The target is a band gap of 5.7 eV for PbF2 (P2_12_12_1), with a tolerance of 0.1 eV. The thickness of a film with (001) faces is varied between runs, each calculated with HSEsol in VASP. All calculations use structures relaxed beforehand with PBEsol. At settings other than 4, 8, 12.1 and 16.1 Å, no runs could be done.

A first run is made at 16.1 Å. It gives 5.3 eV.

Since the search began at an end of the range and the result there is too low, only one side of the range is left to examine. The calculation at 12.1 Å gives 5.4 eV.

The direction was correct, the step too small. Continuing to 8 Å gives 5.7 eV.

This lies within the tolerance, and the search ends after three runs.

All runs of this section are collected in the following table in chronological order.

| thickness (Å) | band gap (eV) |
|---|---|
| 16.1 | 5.3 |
| 12.1 | 5.4 |
| 8 | 5.7 |